Which of 12 crystals that contain aluminium has a bulk modulus of 121 GPa, within 6 GPa? We calculate the bulk modulus with r2SCAN in the unnamed plane-wave code, one candidate after another. The following table shows the volume per atom of each candidate, taken from earlier calculations.

| candidate | structure | volume per atom (Å³) |
|---|---|---|
| AlGaInP3 | P3m1 | 22.123 |
| Li2ZnAl | F-43m | 14.720 |
| Al3Cu | C2/m | 14.685 |
| Al6SbAs5 | P3m1 | 23.913 |
| TiAl3 | Pmm2 | 15.951 |
| ZnAl2SiAs4 | I-42m | 22.183 |
| Al4Ni3Rh | P4/mmm | 12.163 |
| TiAlCu | half-Heusler | 16.084 |
| Sc4AlInN6 | Cmmm | 11.163 |
| Al2Ru | Pnma | 13.847 |
| AlCo2W | P4/mmm | 11.995 |
| YAlN2 | P-6m2 | 13.979 |

Among crystals that contain aluminium, a larger volume per atom mostly goes with a lower bulk modulus, according to earlier results. The search uses this to pick the next candidate.

The first candidate is YAlN2, and its bulk modulus comes out as 155 GPa. We continue with TiAlCu, whose volume per atom is larger at 16.084 Å³, because the last result is too high. This yields 119 GPa. The result matches the target within the tolerance, which identifies this crystal as the one sought.